Question: at which biaxial strain in the (100) plane does the in-plane stress of Al4Ga2Sb3As3 (Cm) reach 1.17 GPa, within 0.10 GPa? Calculations with PET-OMAD-S in UPET answer it. The set of possible settings is fixed. It consists of -1.5, -0.75, +0.75 and +1.5 %.

The search begins at +0.75 %, with a result of 0.60 GPa. Because more stretching needs more tensile stress and the current value is too low, the next setting to try is +1.5 %. This yields 1.18 GPa. That meets the tolerance, and the search stops after two runs.